Which of 14 crystals of three elements had a minimum direct gap of 2.4 eV, within 0.1 eV? To find out, we calculated the minimum direct gap of one candidate at a time, using PBE in VASP. For each candidate, the volume per atom was available from earlier calculations, and we gathered these values into the table below.

```
candidate  structure  volume per atom (Å³)
Hf3SiO8         Immm                11.486
CsAg3O2        P-3m1                27.720
InAuO3          C2/c                14.276
ZnCd2S3         P3m1                24.065
AgBiO2      P6_3/mmc                18.950
Rb2Zr2O5      P4/mmm                17.127
Al2InP3       Cmc2_1                22.486
CaSeO4         F-43m                17.527
TaInO4          Cmmm                12.793
Li2Hf2O5      P4/mmm                13.561
Y2TeO2        I4/mmm                19.398
Al5SbP4         Imm2                22.452
B3SbP2          Imm2                13.654
AlGa2P3         Imm2                20.873
```

Our choice was guided by earlier results for crystals of three elements. In those, a larger volume per atom had mostly come with a smaller minimum direct gap.

We began with Rb2Zr2O5 and obtained a minimum direct gap of 2.0 eV.

The last value was too low, so we looked for a smaller volume per atom. With 14.276 Å³, InAuO3 fit, and it gave 1.3 eV.

Against the rule of thumb, InAuO3 took us further from the target. This showed that the volume per atom alone did not decide the result, and the search went on. Since the value was too low, the next candidate needed a smaller volume per atom. We took Hf3SiO8 (11.486 Å³), which gave 2.7 eV.

A straight line through the last two results gave about 12.084 Å³ for the volume per atom we needed. The closest candidate still available was TaInO4, at 12.793 Å³, and it gave 2.4 eV.

That was close enough, and we had found the crystal we were after.